We look for a maximum zone-centre phonon frequency without LO shift of 312.22 cm⁻¹, within 20.00 cm⁻¹, among 11 crystals of three elements. One crystal is calculated at a time. The method is PET-OMat-S, and the program is UPET 0.3.1. Each candidate has a known volume per atom from previous calculations. The table shows these values.

| candidate | structure | volume per atom (Å³) |
|---|---|---|
| TaAl6W | P-6m2 | 15.848 |
| Ni2CuPt | P-6m2 | 12.556 |
| NbV2C | Cmcm | 12.035 |
| In2Ag3Bi2 | C2/m | 24.804 |
| Fe2PdPt | P4mm | 13.863 |
| Pt4GeTe5 | R-3m | 22.540 |
| Nb4GeC3 | P6_3/mmc | 12.989 |
| Cu5AuSn6 | P-3m1 | 20.108 |
| Gd2SeO2 | P-3m1 | 18.305 |
| MnPd2Sb | Heusler | 16.904 |
| InAg2Au | P3m1 | 19.617 |

Candidates are chosen with one trend in mind. In earlier results for crystals of three elements, those with a larger volume per atom mostly show a lower maximum zone-centre phonon frequency without LO shift.

1. The search starts with MnPd2Sb. The result is 150.40 cm⁻¹.
2. The result is below the target. The next candidate should have a smaller volume per atom. That is Nb4GeC3, at 12.989 Å³, which gives 638.13 cm⁻¹.
3. By a straight line through the last two results, the target lies near a volume per atom of 15.605 Å³. The next candidate is TaAl6W, with 15.848 Å³. It gives 366.74 cm⁻¹.

The search stops with no crystal found. To fit, a crystal would need a volume per atom of at least 15.848 Å³ and at most 16.904 Å³. This follows from the results of three runs and from the rule used to pick candidates. No remaining candidate has such a volume per atom. The nearest value came from TaAl6W, which has 366.74 cm⁻¹.